# Finding the biaxial strain in the (0001) plane at which Si3Ge (R3m) reaches a target density

We want a density of 3.09 g/cm³ for Si3Ge (R3m), within 0.01 g/cm³. The setting to change is the biaxial strain in the (0001) plane. All runs are PBEsol calculations in CP2K. Only a fixed set of settings can be used. These are -3, -1.5, 0, +1.5 and +3 %.

Our first calculation is at +1.5 %. It yields 3.02 g/cm³. From physics we know that stretching a crystal usually lowers its density. The current value is too low, so we move to 0 %. The result is 3.09 g/cm³. The value matches 3.09 g/cm³ within the tolerance, and no further run is needed.